At which biaxial strain in the (0001) plane does the strain normal to the plane of Si3Ge (P3m1) come to 0.6 %, to within 0.1 %? Calculations with Tersoff in LAMMPS are used to find out. Settings other than -2.4, -1.2, +1.2 and +2.4 % cannot be run.

The search starts at +1.2 %, with a result of -0.6 %. The last value is too low. Because a crystal that is stretched in a plane usually gets thinner across it, the search moves to -1.2 %. The result there is 0.6 %. The deviation from the target is within the tolerance, which ends the search.